## Searching films that contain phosphorus for a target electron affinity

We are looking for a crystal among 10 films that contain phosphorus whose electron affinity is 5.043 eV, give or take 0.050 eV. Each candidate is calculated separately with PBEsol in the unnamed plane-wave code.

Earlier calculations give the band gap for each of the candidates, as listed below.

```
candidate          crystal structure                    film  band gap (eV)
Al3AsP2(010)                    Imm2                  17.6 Å          0.882
In3P2N(11-20)                   P3m1                   3.9 Å          1.641
BeSnP2(110)                        –  10 Å, P at the surface          0.389
In5Sb2AsP2(11-20)                R3m                   4.4 Å          1.430
In3AsP2(11-20)                  P3m1                  10.5 Å          0.920
AlGa3As2P2(010)                   Cm                   5.9 Å          0.251
Ga3InSb2AsP(010)                  Cm                   4.2 Å          1.293
CaCuP(11-20)                P6_3/mmc                   4.0 Å          0.937
GaIn4P5(11-20)                   R3m                   4.1 Å          1.744
AlGa4As4P(010)                    Cm                   4.0 Å          1.628
```

The choice is guided by what earlier results show for films that contain phosphorus: where the band gap is larger, the electron affinity is mostly smaller. Our first candidate, In5Sb2AsP2(11-20), gives an electron affinity of 3.662 eV. The value is below the target, so we go to a smaller band gap. AlGa3As2P2(010), with 0.251 eV, gives 5.041 eV. Its value is close enough to 5.043 eV, which makes it the crystal we wanted. The search took two runs.